The question is which of 8 crystals of three elements has a maximum zone-centre phonon frequency without LO shift of 329 cm⁻¹, within 30 cm⁻¹. I calculated the maximum zone-centre phonon frequency without LO shift with PET-MAD-S 1.6+D3(BJ) in UPET, one candidate at a time.

From earlier calculations we already know the volume per atom of every candidate:

```
candidate,volume per atom (Å³)
TiSi4C5 (R3m),10.8
Al4Se3S (P-6m2),24.1
PtSnS4 (P2/m),20.7
Si3Sn3N8 (P-6),13.0
ZnCdSe2 (R3m),25.2
Mg3SbP (P3m1),22.2
BiTeF (P6_3mc),27.1
ZnGeN2 (R-3m),9.4
```

What helps here is that, in earlier results for crystals of three elements, a larger volume per atom has mostly come with a lower maximum zone-centre phonon frequency without LO shift. So the volume per atom can guide which one to check.

1. The first calculation is for Si3Sn3N8. It gives 972 cm⁻¹.
2. That's too high, so next is a crystal with a larger volume per atom: BiTeF, at 27.1 Å³. It gives 212 cm⁻¹.
3. Going by a straight line through the last two results, the target sits at roughly 24.9 Å³ in volume per atom. Next is ZnCdSe2 (25.2 Å³), the closest match left, at 232 cm⁻¹.
4. That's too low, so next is a crystal with a smaller volume per atom: Mg3SbP, at 22.2 Å³. It gives 312 cm⁻¹.

This one meets the target of 329 cm⁻¹, so the search ends here after four runs.